## Searching films that contain selenium for one with a wanted electron affinity

I looked for a crystal with an electron affinity of 3.82 eV, within 0.08 eV, among 17 films that contain selenium, working through them one at a time with PBEsol in Quantum ESPRESSO. Earlier calculations give the band gap for every candidate, and I have collected these in the following table.

\begin{tabular}{lrrr}
\hline
candidate & crystal structure & film & band gap (eV) \\
\hline
Rb2CaHfSe4(010) & C2/m & 4.0 Å & 2.49 \\
CaSe(001) & rock salt & 14.7 Å & 2.00 \\
GaCuSe2(110) & I-42d & 7.9 Å & 1.12 \\
Pb2TeSe(110) & Pmc2\_1 & 15.9 Å & 0.26 \\
Pb3SeS2(10-10) & P-3m1 & 7.3 Å & 0.94 \\
Zn2HgSeS2(100) & Imm2 & 5.9 Å & 1.61 \\
Pb3TeSe2(110) & I4/mmm & 6.2 Å & 0.92 \\
Zn5Se4S(100) & I-4m2 & 7.9 Å & 1.95 \\
YHSe(11-20) & P-6m2 & 3.8 Å & 0.87 \\
Cd5TeSeS3(11-20) & R3m & 8.5 Å & 1.37 \\
Pb5Se2S3(11-20) & R-3m & 4.2 Å & 1.65 \\
MgZn3CdSe5(100) & Imm2 & 6.1 Å & 1.66 \\
Ti5Se2O8(001) & – & 12 Å, Se at the surface & 0.45 \\
Pb4Te2SeS(010) & C2/m & 11.0 Å & 0.17 \\
Cd4HgSe4S(11-20) & R3m & 8.6 Å & 1.15 \\
Be4CdSe5(100) & I-4m2 & 5.6 Å & 0.78 \\
CdPbSeS(11-20) & R3m & 6.1 Å & 2.00 \\
\hline
\end{tabular}

The choice was guided by earlier results for films that contain selenium, where those with a larger band gap mostly have a smaller electron affinity. I started with CdPbSeS(11-20), whose electron affinity came out at 3.19 eV. This was too low, which called for a smaller band gap. I chose Zn2HgSeS2(100) at 1.61 eV, and the result was 4.11 eV. A linear estimate from the last two results gives a band gap of roughly 1.73 eV, so I took MgZn3CdSe5(100), the nearest of those left at 1.66 eV, and got 3.93 eV. This was too high, which called for a larger band gap. I chose Zn5Se4S(100) at 1.95 eV, and the result was 3.77 eV. This is therefore the crystal the search was meant to find, reached after four runs.